At which biaxial strain in the (001) plane does the band gap of MgPb2SeS2 (Immm) reach 0.249 eV, within 0.020 eV? Calculations with revPBE in GPAW 26.7.0 answer this. Calculations can be done at -3.6, -2.4, -1.2 and 0 % and at no other setting.

A first calculation at 0 % yields 0.654 eV.

A value that is too high at the outermost setting leaves a single direction open. The search therefore continues with -2.4 % and obtains 0.387 eV.

A straight line through the two latest results crosses the target near -3.6 %. The closest available setting is -3.6 %, and it yields 0.236 eV.

The result lies close enough to 0.249 eV, so the search stops after three runs.

The runs discussed so far appear in the table below, in chronological order.

```
strain (%)	band gap (eV)
0	0.654
-2.4	0.387
-3.6	0.236
```